Using HSE06@PBE in GPAW 26.7.0, we look for the pressure that brings the band gap of TaNbO5 (Pm) to 3.774 eV, within 0.040 eV. The calculations start from crystal structures that LDA has already relaxed. The answer has to come from a fixed set of settings, because runs are possible only at 0, 4, 8 and 12 GPa.

A first calculation at 12 GPa gives 4.627 eV. Our first choice is the setting at one end of the range, and the result is too high. Only one side is left to search. We continue with 8 GPa, which gives 4.521 eV. The direction is right and the step too short, so we continue to 0 GPa and obtain 3.796 eV. The run at 0 GPa yields 3.796 eV and so meets the target of 3.774 eV.